### Screening of crystals that contain zinc for a given effective electron mass

Which of 11 crystals that contain zinc has an effective electron mass of 0.12 mₑ, within 0.01 mₑ? Effective electron mass is calculated for one candidate at a time with GLLB-SC in GPAW. Before the property calculations, each structure was relaxed with LDA.

The table lists the band gap of every candidate, taken from earlier calculations.

| candidate | structure | band gap (eV) |
|---|---|---|
| Zn5CdTe6 | C222 | 0.98 |
| Zn4SeS3 | P3m1 | 3.11 |
| Zn4SiGe3N8 | P1 | 3.82 |
| Zn5CdTeSe3S2 | Cm | 1.59 |
| ZnCd3Te2Se2 | Cmm2 | 1.38 |
| ZnPbTeSe | P3m1 | 0.98 |
| Zn5CdHg2Te8 | Pm | 1.18 |
| ZnCd3TeSe2S | Cm | 1.55 |
| Mg2Zn3CdSe6 | P31m | 2.78 |
| Zn5CdSe3S3 | Cm | 2.32 |
| Sc2ZnSiO6 | I4/m | 4.61 |

For crystals that contain zinc, earlier results indicate that the effective electron mass is mostly larger where the band gap is larger. Candidates are selected accordingly.

The first candidate is Zn5CdTeSe3S2. Its effective electron mass is 0.15 mₑ.

The result exceeds the target. The next choice, ZnCd3TeSe2S, has a smaller band gap of 1.55 eV and gives 0.12 mₑ.

This crystal is the one that was looked for.